# Finding the pressure that gives Ga4Te3S3 (Immm) the wanted lattice parameter b

The task is to find the pressure at which the lattice parameter b of Ga4Te3S3 (Immm) reaches 5.5342 Å, within 0.0050 Å. We answer this with LDA calculations in SIESTA 5.4.2. The settings we are able to run are 0, 1, 2 and 4 GPa, and no others.

We start at 0 GPa and get 5.6376 Å. We know that pressure usually shortens the lattice parameters. With the current value too high, that points towards 2 GPa, and the run there gives 5.5857 Å. Fitting a straight line to the last two points gives about 4.0 GPa. The closest setting we can use is 4 GPa, with a result of 5.5376 Å. This value is close enough to the target, and we stop after three runs.